The aim is to find which of 13 crystals that contain gallium has a band gap of 0.820 eV, to within 0.100 eV. The band gap is calculated for one candidate at a time with WC in SIESTA. Each structure had already been relaxed with PBEsol, and these calculations were performed on the resulting geometries. The search is guided by the mean atomic mass, which is already known for all candidates:

```
candidate   structure  mean atomic mass (u)
AlGaO3           C2/m                  28.9
GaAu4Sn            R3                 162.7
YScGaN3          Imm2                  40.9
GaInN2           P3m1                  53.1
Al3GaO6           R-3                  24.7
MnGa4           Im-3m                  66.8
AlGa2AsN2        P3m1                  44.9
AlGa2PN2         P3m1                  37.6
AlGa2SbN2        P3m1                  52.7
Sc3AlGa2N6         Cm                  32.1
GaIn4Sb5          R3m                 113.8
GaAlAs2          P3m1                  61.6
Ga6Sb2As3P         P1                  76.5
```

For crystals that contain gallium, previous results indicate that the band gap is mostly smaller where the mean atomic mass is higher, and the search makes use of this. The first candidate is GaInN2, whose band gap comes out at 0.372 eV. The result lies below the target. The next choice, YScGaN3, has a lower mean atomic mass of 40.9 u and gives 0.842 eV. With this the search is complete after two runs: this is the crystal required.